Screening gallium-doped crystals for a target substitution energy

We search 12 gallium-doped crystals for a crystal with a substitution energy of -0.461 eV, accepting deviations up to 0.080 eV. Each candidate is calculated separately with PET-MAD-S 1.6+D3(BJ) in UPET. The starting point is the distance to the site's neighbours of the candidates, taken from earlier calculations and given in the following table.

| candidate | crystal structure | defect | mean distance to neighbours (Å) |
|---|---|---|---|
| Cd2SeS | P3m1 | Ga-doped, cell of 32 atoms | 2.420 |
| MgZnO2 | Amm2 | Ga-doped, cell of 24 atoms | 2.040 |
| Al2CdSe4 | I-4 | Ga-doped, cell of 35 atoms | 2.413 |
| Zn3Cd3TeS5 | P3m1 | Ga-doped, cell of 36 atoms | 2.377 |
| HfTiSi2C4 | P3m1 | Ga-doped, cell of 32 atoms | 2.055 |
| Al2PN | P3m1 | Ga-doped, cell of 36 atoms | 2.119 |
| MgCd4Te2Se3 | Cm | Ga-doped, cell of 30 atoms | 2.514 |
| MgGeAs2 | I-42d | Ga-doped, cell of 32 atoms | 2.436 |
| Si5GeN8 | I-4 | Ga-doped, cell of 28 atoms | 1.893 |
| CdHg3Te4 | Pmm2 | Ga-doped, cell of 32 atoms | 2.671 |
| Ba2TiSnO6 | Fm-3m | Ga-doped, cell of 40 atoms | 2.050 |
| InP | zinc blende | Ga-doped, cell of 32 atoms | 2.386 |

Earlier results for gallium-doped crystals show that those with a larger distance to the site's neighbours mostly have a lower substitution energy, and this guides the choice of the next candidate.

The calculation for Ga-doped Si5GeN8, the first candidate, yields 2.852 eV.

To bring the value down toward the target, a crystal with a larger distance to the site's neighbours is chosen next: Ga-doped CdHg3Te4, at 2.671 Å, which gives -0.488 eV.

Since the value falls inside the tolerance, the search ends here with this crystal as the one sought.